We want to find, among 15 crystals of space group I4_1/amd, a crystal whose elastic constant C12 is 80.8 GPa, allowing 6.0 GPa. The elastic constant C12 is calculated for one candidate after another with PBEsol in the unnamed plane-wave code.

From earlier calculations we already know the formation energy of every candidate. They are collected here.

```
candidate  formation energy (eV/atom)
HfSiS4                         −1.060
CaHfN2                         −1.602
TiSiS4                         −0.861
TiO2                           −3.135
TaB2                           −0.705
HfGeO4                         −2.638
HfCdN2                         −0.797
TaBO4                          −2.795
ThSi2                          −0.676
TiNbC2                         −0.820
Co3Ni2Pt                       −0.026
ThSiO4                         −3.419
ThGeO4                         −2.838
ZnAu2O4                        −0.451
MoB2                           −0.351
```

For crystals of space group I4_1/amd, earlier results suggest that where the formation energy is higher, the elastic constant C12 is mostly higher as well. That points us toward the next candidate. Our first choice is HfCdN2. The result is 171.0 GPa. Since the value is too high, we pick a candidate with a lower formation energy. That is HfGeO4, at −2.638 eV/atom, which yields 80.6 GPa. HfGeO4 meets the target with 80.6 GPa, after two runs.